Take CsKAgBiBr6 (F-43m). Which biaxial strain in the (110) plane gives it a volume per atom of 36.7 Å³, to within 0.1 Å³? We'll find out by running PET-MAD-S 1.6 in UPET. Runs are possible at 0, +0.75, +1.5 and +2.25 %. That's the full list.

First run: 0 %. Result: 35.8 Å³.
So far the value is too low. We know that stretching a crystal usually gives it more volume. So the next setting is +0.75 %. It gives 36.1 Å³.
A linear estimate from the last two runs says about +2.25 %. Closest available is +2.25 %. It gives 36.7 Å³.
That is close enough to 36.7 Å³. The search is done after three runs.